# Selecting from crystals of space group I-4m2 on the basis of elastic constant C12

Which of 10 crystals of space group I-4m2 has an elastic constant C12 of 115.3 GPa, within 5.0 GPa? To answer this, the elastic constant C12 is calculated candidate by candidate at the PBEsol level using the unnamed code. The candidates are listed below together with their volume per atom, as obtained in earlier calculations.

| candidate | volume per atom (Å³) |
|---|---|
| ZrHf2NbN4 | 11.3 |
| HfPtRuSi2 | 15.2 |
| AlGa2In2As5 | 24.8 |
| TiNbAl2 | 16.2 |
| Hf2TiNbN4 | 10.7 |
| AlGa2In2N5 | 12.7 |
| AlGa2In2P5 | 22.2 |
| TaWO4 | 11.1 |
| ThGaSi | 20.8 |
| SrCuAgGe2 | 19.5 |

In the case of crystals of space group I-4m2, earlier work shows that a larger volume per atom is largely associated with a lower elastic constant C12, and the search is steered accordingly.

1. We begin with TaWO4, for which the elastic constant C12 is 99.5 GPa.
2. As this falls short of the target, a crystal with a smaller volume per atom is chosen next: Hf2TiNbN4, with 10.7 Å³, which gives 118.0 GPa.

The target is reproduced within the tolerance, and this crystal is accordingly selected.